A search over crystals that contain bismuth for a chosen value of shear modulus

Which of 10 crystals that contain bismuth has a shear modulus of 28.4 GPa, to within 0.6 GPa? We calculate the shear modulus with MACE-MPA-0+D3(BJ) in MACE, one candidate at a time. The formation energy of each candidate is known from earlier calculations and is listed below.

```
candidate      structure  formation energy (eV/atom)
CdBiBrO2          P2_1/m                     -1.3613
Bi5SbTe8S             Cm                     -0.2475
In3BiTe5Se            Cm                     -0.2552
Bi2Sb2TeSe2S3         Pm                     -0.3650
Ba2Ca2BiAsS         I4mm                     -1.3670
Ba6Na2TaBiO12        R-3                     -2.6237
Al2In2Bi3P          Pmm2                      0.0347
Cs2BiSbO4             P1                     -1.6233
La2TiBiO6             R3                     -2.9533
BiSb6AsSe12           Pm                     -0.2996
```

A useful guide comes from earlier results for crystals that contain bismuth. Those with a higher formation energy mostly have a lower shear modulus, so we pick candidates with this in mind.

First we calculate BiSb6AsSe12 and find 16.4 GPa. The value lies below the target. Moving to a lower formation energy, we calculate Cs2BiSbO4, whose formation energy is -1.6233 eV/atom, and get 12.1 GPa. Contrary to the rule of thumb, Cs2BiSbO4 took us further from the target. The formation energy is evidently not the only factor, so we carry on. Since we are below the target, we choose a crystal with a lower formation energy. La2TiBiO6, at -2.9533 eV/atom, gives 28.3 GPa. This crystal meets the requirement, which completes the search.